## Finding the share of B replaced by Sn at which BP (wurtzite) reaches a given lattice parameter a

Question: which share of B replaced by Sn gives BP (wurtzite) a lattice parameter a of 3.2102 Å, to within 0.0030 Å? Runs with the unnamed plane-wave code at the PBEsol level settle it. We can run at 0, 2.78, 4.17 and 6.25 % and at no other setting.

The run at 4.17 % comes first and gives 3.2241 Å. The value is too high. With only one point, the direction is unclear, so we try 2.78 %, which gives 3.2085 Å. The result is within tolerance, which ends the search after two runs.